## Finding the strain along [001] under uniaxial stress that gives Ba4Mg2In2Si3Ge (Fmm2) a chosen transverse strain

At what strain along [001] under uniaxial stress does the transverse strain of Ba4Mg2In2Si3Ge (Fmm2) come to −0.24 %, within 0.03 %? To answer this, we carried out PET-OMAD-S calculations with UPET. Runs could be performed only at -1, -0.5, +0.5 and +1 %.

The search begins at −1 %, with a result of 0.31 %.

Our value is too high. We know that a crystal that is stretched in one direction usually shrinks across it, so the next setting to try is −0.5 %, and it yields 0.16 %.

A straight line through the last two runs reaches the target at about +0.83 %. The nearest available setting is +1 %, which gives −0.25 %.

This value is close enough to the target of −0.24 %, and no further runs are needed.